Searching crystals of space group C2 for a chosen band gap

This search goes through 11 crystals of space group C2 to find one with a band gap of 1.8 eV, within 0.1 eV. The band gap is calculated with r2SCAN+D3(BJ) in the unnamed code, one candidate at a time.

To guide the choice, the table below gives the known mean atomic mass for every candidate.

```
candidate      mean atomic mass (u)
ScAlGa2In4N8                     49
ZrHf2Te2Se2S2                   103
AlPSe2S2                         47
HfNbCN                           74
InPSe2S2                         61
GaPSe2S2                         54
GaAg2BSe2S2                      65
NbBr2O                           67
TeSe5                            87
Al2In2S5O                        46
MgSi2SnO7                        28
```

Earlier results for crystals of space group C2 show that those with a higher mean atomic mass mostly have a smaller band gap. We can use this to guide the choice.

1. The first candidate is InPSe2S2, and its band gap comes out as 2.1 eV.
2. That is too high, so next is a crystal with a higher mean atomic mass: NbBr2O, at 67 u. It gives 1.1 eV.
3. From the last two results, a linear estimate points to a mean atomic mass of roughly 63 u. We try GaAg2BSe2S2, whose mean atomic mass of 65 u is nearest, and obtain 1.8 eV.

This crystal matches the target, which ends the search after three runs.